We sought the crystal among 15 films that contain indium whose electron affinity is 4.338 eV, within 0.040 eV. The electron affinity was calculated for one candidate at a time with HSE06 in VASP 6.6.1. All structures were first relaxed with r2SCAN, a method other than the one used here. Previous calculations give the band gap of all candidates. They are summarised in the table that follows.

| candidate | crystal structure | film | band gap (eV) |
|---|---|---|---|
| GaIn2Sb3(100) | Imm2 | 6.8 Å | 0.7 |
| InCdSbS(11-20) | R3m | 11.0 Å | 1.5 |
| TaInO4(010) | P2/c | 11.6 Å | 4.8 |
| ScInN2(110) | P4/mmm | 9.1 Å | 0.8 |
| In2AsN(100) | Pmn2_1 | 7.8 Å | 1.5 |
| InAgSe2(11-20) | R-3m | 3.9 Å | 3.3 |
| CuInS2(110) | I-42d | 7.8 Å | 1.7 |
| Al2In2P3N(11-20) | P3m1 | 5.8 Å | 1.9 |
| Al2GaInSb4(010) | Cm | 4.4 Å | 1.8 |
| InCuSe2(110) | I-42d | 4.1 Å | 2.3 |
| GaIn3Sb2As2(010) | Cm | 6.6 Å | 0.8 |
| Ga2InSb3(100) | I-4m2 | 6.6 Å | 0.6 |
| Al3InN4(010) | Cm | 4.8 Å | 2.2 |
| InSb(110) | zinc blende | 6.9 Å | 0.8 |
| GaInSb2(11-20) | R3m | 9.1 Å | 1.2 |

The search is guided by a trend seen in earlier results for films that contain indium. In these, a larger band gap is mostly accompanied by a smaller electron affinity.

1. For the first candidate, GaInSb2(11-20), the electron affinity came out as 3.684 eV.
2. Since the value was below the target, we chose a crystal with a smaller band gap. The choice was Ga2InSb3(100), at 0.6 eV, which gave 4.318 eV.

It is therefore the crystal that was looked for. The search required two runs.